Screening crystals that contain gallium for a target onset of strong absorption

Among 13 crystals that contain gallium, the search looks for one whose onset of strong absorption comes to 4.102 eV, give or take 0.060 eV, calculating candidates one by one with HSE06 in VASP 6.6.1.

Previous calculations supply the starting point here, namely the band gap of each candidate:

| candidate | structure | band gap (eV) |
|---|---|---|
| GaN | zinc blende | 3.06 |
| Ga2S3 | Cc | 3.01 |
| Mg4GaInAg2S8 | Amm2 | 3.10 |
| Al3GaTe2Se2S2 | P1 | 2.78 |
| Ga2TeSeS | Cc | 2.80 |
| AlGaAu2Se4 | I-4 | 0.76 |
| Sc3Ga5N8 | I-4m2 | 3.38 |
| AlGaAg2Se4 | I-4 | 1.89 |
| Ga2TeS2 | I4_1md | 3.08 |
| AlGaTeSeS | Cc | 2.85 |
| AlGaTeS2 | Pmm2 | 3.20 |
| Ga3InS6 | P1 | 2.95 |
| GaInS3 | Cc | 2.53 |

The choice is guided by a trend seen in earlier results for crystals that contain gallium: those with a larger band gap mostly have a higher onset of strong absorption as well.

First in line is GaN, with a calculated onset of strong absorption of 4.694 eV. The value lies above the target. A smaller band gap is needed, and Al3GaTe2Se2S2, with 2.78 eV, gives 3.631 eV. Joining the last two results with a straight line points to a band gap of about 2.90 eV. Among those still untried, AlGaTeSeS (2.85 eV) is nearest, and its result is 3.552 eV. Contrary to the rule of thumb, AlGaTeSeS lands further from the target, a reminder that the band gap does not tell the whole story. The search continues from here. Being too low, the result points towards a larger band gap, so Ga2S3 is tried next. Its band gap is 3.01 eV, and it yields 4.396 eV. Following a straight line through the last two points leads to a band gap of about 2.95 eV. The best match left is Ga3InS6, with 2.95 eV, and the calculation returns 4.151 eV. This result is close enough to the target of 4.102 eV, which makes this crystal the one sought.